**Selecting from crystals that contain nitrogen by Young's modulus**

Which of 14 crystals that contain nitrogen has a Young's modulus of 438.6 GPa, within 10.0 GPa? We calculate the Young's modulus one candidate at a time with PBEsol in the unnamed code. Earlier calculations supply the volume per atom for all candidates. We list them in the table below.

| candidate | volume per atom (Å³) |
|---|---|
| Sc2AlN3 (Immm) | 10.3 |
| YSc3InN5 (Imm2) | 12.1 |
| ZrTi2VN4 (P4/mmm) | 9.9 |
| Sc3ZrN4 (Pm-3m) | 11.3 |
| Ti2AlN (P6_3/mmc) | 12.9 |
| Zr2HfC2N (P3m1) | 12.3 |
| Al2Ga3InAs2N4 (P1) | 14.7 |
| ZrSiN2O (Cc) | 15.3 |
| Sr6SiSN2 (P4/mmm) | 25.7 |
| TiWN (P3m1) | 11.9 |
| Y6Al2N (Fm-3m) | 23.7 |
| Zr3N (R-3c) | 17.7 |
| Ta5V3N8 (Amm2) | 9.7 |
| Zr3HfN4 (I4/mmm) | 11.7 |

We let earlier results guide the choice: for crystals that contain nitrogen, the Young's modulus is mostly lower where the volume per atom is larger. We start with Ti2AlN, which gives 301.8 GPa. Too low, so we turn to a smaller volume per atom and pick Ta5V3N8 (9.7 Å³). The result is 551.3 GPa. Fitting a straight line to the last two results places the target at a volume per atom of about 11.1 Å³. Sc3ZrN4, at 11.3 Å³, is the closest of those left, and its result is 424.5 GPa. The result falls short of the target. Next comes Sc2AlN3, whose volume per atom is smaller at 10.3 Å³, and it yields 386.3 GPa. This result for Sc2AlN3 departs from the target despite its volume per atom, so the rule of thumb has limits. The search goes on. Since the value is too low, we choose ZrTi2VN4, with a smaller volume per atom of 9.9 Å³, and obtain 439.7 GPa. With this the target 438.6 GPa is reached, and this crystal is our answer. The search uses five runs.